Aim: the pressure that brings the band gap of CsRbPtCl6 (F-43m) to 1.673 eV, within 0.020 eV. Method: PBE in VASP 6.6.1. The set of settings I can compute is fixed to 0, 1.5, 3, 4.5 and 6 GPa, and no other setting can be checked.

The first run, at 0 GPa, gives 1.969 eV.

The first run, at the extreme end of the available settings, gave a result that was too high, so only the settings on one side of it remain. I continue with 1.5 GPa, which gives 1.805 eV.

The linear estimate from the last two runs is about 2.7 GPa. The closest setting is 3 GPa. It gives 1.685 eV.

This is close enough to 1.673 eV, so no further run is needed.